The question was which of 13 crystals with the wurtzite structure has a band gap of 2.305 eV, within 0.200 eV. The band gap was calculated with mBJ in VASP 6.6.1, for one candidate at a time. All structures used here had first been relaxed with PBEsol.

Below, each candidate is given with its mean atomic mass, which was known in advance.

```
candidate  mean atomic mass (u)
GaSb                       95.7
ZnSe                       72.2
InP                        72.9
HgS                       116.3
AlP                        29.0
BP                         20.9
BeO                        12.5
AlAs                       51.0
MgO                        20.2
AlSb                       74.4
AlN                        20.5
CdSe                       95.7
ZnS                        48.7
```

Earlier results for crystals with the wurtzite structure show that those with a higher mean atomic mass mostly have a smaller band gap, and this was used to guide the choice of candidates.

1. The search was started with GaSb, which gave 0.747 eV.
2. To bring the result up, AlSb was taken next, as its mean atomic mass of 74.4 u is lower. It gave 1.560 eV.
3. The last two results, joined by a straight line, reach the target at a mean atomic mass of about 54.9 u. The candidate nearest to this, AlAs (51.0 u), gave 2.382 eV.

With this value the target of 2.305 eV is reached within the tolerance, and this crystal was taken as the answer after three runs.